Suppose we need the lattice parameter a of Cu5Ir (R-3m) to be 4.278 Å, within 0.002 Å. Calculations with PBEsol in VASP tell us which pressure achieves this. Calculations are available only at the following settings: 0, 1.5, 3 and 6 GPa.

Starting at 0 GPa, the result is 4.291 Å. The value so far is too high. Since pressure usually shortens the lattice parameters, the next setting to try is 1.5 GPa, which gives 4.278 Å. The result lies within the tolerance of the target value, so no further runs are needed.